Finding the strain along [11-20] under uniaxial stress that gives Sc3Se3N (P-62m) a chosen density

The question is which strain along [11-20] under uniaxial stress brings the density of Sc3Se3N (P-62m) to 4.625 g/cm³ within 0.005 g/cm³. It is answered by runs with PBEsol in VASP. Runs are possible only at -1.5, 0, +1.5 and +3 %.

The search begins at 0 %, which gives 4.697 g/cm³.

So far the value is too high. It is known that stretching a crystal usually lowers its density. This points to +3 % as the next setting. The result is 4.624 g/cm³.

This is within the tolerance of the target. The search ends with two runs in total.